Calculations with r2SCAN in the unnamed plane-wave code are used to identify, among 13 crystals of space group I4_1/a, a crystal with a band gap of 2.924 eV, within 0.200 eV. Candidates are taken one at a time. The table below lists the formation energy of each candidate as obtained in earlier calculations.

```
candidate  formation energy (eV/atom)
Cu2PtO4                       -0.5477
LaNbO4                        -3.4261
SrWS4                         -1.1799
NbO2                          -2.7910
MoPbO4                        -1.9772
HfNbO4                        -3.1338
Cu2PdO4                       -0.5598
LaVO4                         -3.2705
LuVO4                         -3.2323
YNbO4                         -3.4674
ThGeO4                        -3.0174
CaWO4                         -2.8763
BiVO4                         -2.1161
```

In selecting candidates, use was made of the observation that crystals of space group I4_1/a with a higher formation energy mostly have a smaller band gap, according to earlier results.

The search begins with SrWS4, which gives 1.441 eV. Since the result is too low, MoPbO4 is chosen next for its lower formation energy of -1.9772 eV/atom. Its calculated value is 3.009 eV. Its value lies within the tolerance, and it is thus the crystal sought.